The task is to find which of 9 crystals that contain antimony comes to a maximum atomic spin moment of 4.137 μB, allowing 0.030 μB. The candidates are calculated with PBEsol in SIESTA, one at a time. The volume per atom of each candidate is already known from earlier calculations and is listed in the table below.

| candidate | volume per atom (Å³) |
|---|---|
| MnCuSb (I-4m2) | 18.1 |
| FeRuSb2O6 (C2/m) | 12.1 |
| FeSbO4 (I-4m2) | 12.8 |
| Cr2SbCl (R-3m) | 20.4 |
| MnNiSb (I-4m2) | 16.6 |
| LaFe2SbO6 (R3) | 11.4 |
| Mn6AlBSb (P-6) | 12.1 |
| MnNiSb (half-Heusler) | 16.6 |
| MnFeBiSbO6 (R3) | 11.7 |

Previous results for crystals that contain antimony indicate that the maximum atomic spin moment is mostly larger where the volume per atom is larger. This relation guided the search.

Starting with MnNiSb (I-4m2), the maximum atomic spin moment comes out as 3.842 μB. This is too low, so the next candidate has a larger volume per atom: MnCuSb, with 18.1 Å³. It gives 4.122 μB. This result is close enough to the target of 4.137 μB, so the search ends with this crystal after two runs.